### Search among crystals that contain magnesium for a specified value of the effective electron mass

Calculations with revTPSS in VASP are used to find, among 11 crystals that contain magnesium, a crystal whose effective electron mass equals 0.279 mₑ to within 0.010 mₑ. Only one candidate is calculated at a time. For each candidate, the band gap has been obtained in earlier calculations. These values are collected in the table below.

| candidate | band gap (eV) |
|---|---|
| Mg4TeSe3 (R3m) | 1.809 |
| MgPbTeSe (P3m1) | 1.096 |
| Ca2MgP2O8 (R-3m) | 4.962 |
| MgZn2Hg2S5 (Imm2) | 1.136 |
| KMgAs (P4/nmm) | 1.400 |
| Mg4HfSi2SnN8 (P1) | 2.546 |
| Mg4SiSnO8 (P3m1) | 2.956 |
| Mg6SiTe2C (Fm-3m) | 0.764 |
| KMgBi (P4/nmm) | 0.551 |
| Mg3As2 (P-3m1) | 0.999 |
| CsMgBi (P4/nmm) | 0.666 |

Among crystals that contain magnesium, earlier results indicate that the effective electron mass is mostly larger where the band gap is larger. This trend was used in selecting candidates. The calculation for MgPbTeSe, chosen as the first candidate, gives 0.427 mₑ. With the result above the target, KMgBi is selected next for its smaller band gap of 0.551 eV. This yields 0.068 mₑ. A linear estimate from the two most recent results points to a band gap of about 0.871 eV. The nearest remaining candidate is Mg6SiTe2C, with 0.764 eV, for which 0.314 mₑ is obtained. A crystal with a smaller band gap is required because the result lies above the target. CsMgBi, with a band gap of 0.666 eV, is calculated next and gives 0.093 mₑ. A band gap between 0.666 eV and 0.764 eV is indicated by the search rule together with the results obtained so far. Since no untried candidate has a band gap within these bounds, no further calculations were carried out. The closest result, 0.314 mₑ, was obtained for Mg6SiTe2C.